Which of 13 sheets that contain hafnium has an ionisation energy of 5.859 eV, within 0.070 eV? We calculate the ionisation energy for one candidate at a time, with r2SCAN+D3(BJ) in GPAW 26.7.0. Below is the band gap of each candidate, as found in earlier calculations.

```
candidate                      form  band gap (eV)
ZrHfSe4                    2 layers          0.803
HfSe2                      2 layers          0.895
Zr2HfTiSe8             single layer          0.432
ZrHf2Se5S              single layer          0.985
Hf2TiSe6                   2 layers          0.304
HfS3                       3 layers          1.448
HfSnS4                 single layer          0.724
Hf2TeSe2S                  2 layers          0.354
ZrHfS4                     2 layers          1.474
Hf3Te2Se3S                 2 layers          0.271
HfSnSe2S2                  2 layers          0.169
Hf2SnS6                single layer          1.453
HfSeS       turned 180°, Se over Hf          1.127
```

Earlier results for sheets that contain hafnium show a pattern. Those with a larger band gap mostly have a higher ionisation energy. We use this to choose the next candidate. The search begins with ZrHf2Se5S, which gives 5.987 eV. Too high. We need a smaller band gap, so we take ZrHfSe4 (0.803 eV). It gives 5.914 eV. With this crystal the search is complete.